**Choosing among films that contain oxygen by their ionisation energies**

Which of 13 films that contain oxygen has an ionisation energy of 6.303 eV, within 0.100 eV? The ionisation energy is calculated with PBE in VASP, one candidate at a time.

We begin from earlier calculations, which give the following mean nearest-neighbour distance for the candidates.

| candidate | crystal structure | film | mean nearest-neighbour distance (Å) |
|---|---|---|---|
| HfTiO4(001) | P2_1/c | 5.2 Å | 1.87 |
| VCrO4(110) | I4_1md | 9.1 Å | 1.80 |
| Cs2O(11-20) | R-3m | 10.6 Å | 2.72 |
| ZrSiO4(001) | I4_1/a | 8.0 Å | 1.74 |
| La2LuYO6(010) | Cm | 5.7 Å | 2.19 |
| Al2O3(110) | C2/m | 5.7 Å | 1.78 |
| AlGaAg2O4(11-20) | P-3m1 | 4.5 Å | 1.90 |
| SnO2(100) | rutile | 9.7 Å | 2.06 |
| HfCdO3(001) | C2/m | 14.1 Å | 2.07 |
| ZrHfTi2O8(010) | Imm2 | 10.1 Å | 1.92 |
| AlGaO3(001) | C2/m | 22.4 Å | 1.85 |
| LaLuO3(11-20) | – | 8 Å, La at the surface | 2.18 |
| MgGeO3(100) | C2/m | 11.6 Å | 1.88 |

For films that contain oxygen, earlier results show that mean nearest-neighbour distance and ionisation energy mostly move in opposite directions: a larger mean nearest-neighbour distance usually means a lower ionisation energy. The choice follows from this.

1. For the first candidate, AlGaAg2O4(11-20), the calculation gives 5.405 eV.
2. The value falls short of the target, which points to a crystal with a smaller mean nearest-neighbour distance. ZrSiO4(001) has 1.74 Å, and its calculation gives 7.367 eV.
3. The linear estimate from the last two results is a mean nearest-neighbour distance of about 1.83 Å. Of the crystals left, AlGaO3(001), at 1.85 Å, is nearest, and it gives 6.984 eV.
4. To bring the value down, we pick a crystal whose mean nearest-neighbour distance is larger: MgGeO3(100), at 1.88 Å. The result is 6.783 eV.

Across four runs, no crystal was found that meets the requirement. The reasoning is as follows: the rule and the results gathered so far point to a mean nearest-neighbour distance between 1.88 Å and 1.90 Å, but none of the candidates still untried has a value in that window. The closest result was obtained for MgGeO3(100), namely 6.783 eV.